The net spin moment per atom of VSi2 (P6_422) as a function of thickness of a film with (0001) faces

Using PBEsol in Quantum ESPRESSO, we search for the thickness of a film with (0001) faces that gives VSi2 (P6_422) a net spin moment per atom of 0.261 μB, within 0.006 μB. The settings available for the runs were 6.3, 8.4, 10.5 and 12.6 Å, and no others.

We start at 12.6 Å, which gives 0.143 μB. Because the starting setting was already at the edge of the range, a result that is too low leaves the search with only one direction to move in. Trying 8.4 Å next gives 0.208 μB. We are closer, but not there yet, so we continue in the same direction to 6.3 Å, which gives 0.262 μB. The result is within the tolerance, so the search is complete after three runs in total.